Which of the crystals that contain tungsten has the wanted density

Which of the 15 crystals that contain tungsten has a density of 6.756 g/cm³, within 0.500 g/cm³? We calculate the density of one candidate after another with PET-OMat-S in UPET. The following list gives the known mean atomic mass for all candidates.

| candidate | structure | mean atomic mass (u) |
|---|---|---|
| TaAl2W3Mo2 | C2 | 122 |
| TiCu2W | P4/mmm | 90 |
| TiWCN | P3m1 | 64 |
| Na6WPbO8 | P2 | 41 |
| W3Mo2 | C2/m | 149 |
| Mg14GaW | Amm2 | 37 |
| VW2N3 | R32 | 77 |
| ReWO6 | Fm-3m | 58 |
| RuW | P4/mmm | 142 |
| Ti3WSi2Ge2 | Pm | 66 |
| Pd5Pt3W4 | C2 | 154 |
| VW2 | I4/mmm | 140 |
| InW | CsCl type | 149 |
| W2N | P-31m | 127 |
| WMoSi3Ge | Amm2 | 73 |

Since earlier results for crystals that contain tungsten show that a higher mean atomic mass mostly comes with a higher density, we choose the next candidate with this in mind. For the first candidate, VW2N3, the calculation gives 12.983 g/cm³. The value is too high. A lower mean atomic mass should help, so we take Mg14GaW, whose mean atomic mass is 37 u, and obtain 2.942 g/cm³. The linear estimate from the last two results is a mean atomic mass of roughly 52 u. Among those left, ReWO6, at 58 u, is nearest, and its calculation gives 6.896 g/cm³. This crystal satisfies the target of 6.756 g/cm³, which ends the search.